At which biaxial strain in the (0001) plane does the band gap of In2SeS (P-6m2) come to 0.149 eV, within 0.030 eV? I answered this with PBEsol+D3(BJ) calculations in GPAW 26.7.0. The geometries were relaxed with PBE+D3(BJ) in a separate step before I ran these calculations. The settings are limited to -1.5, -0.75, 0, +0.75 and +1.5 %, so any run has to use one of them.

At 0 %, the first run gave 0.404 eV. The result lies above the target, but one run says nothing about the direction, so I added a run at -0.75 %. That gave 0.536 eV.

Following a straight line through the last two runs leads to about +1.45 %. The nearest available setting, +1.5 %, gave 0.146 eV. Since this lies within the tolerance, no further runs were needed. The search took three runs in total.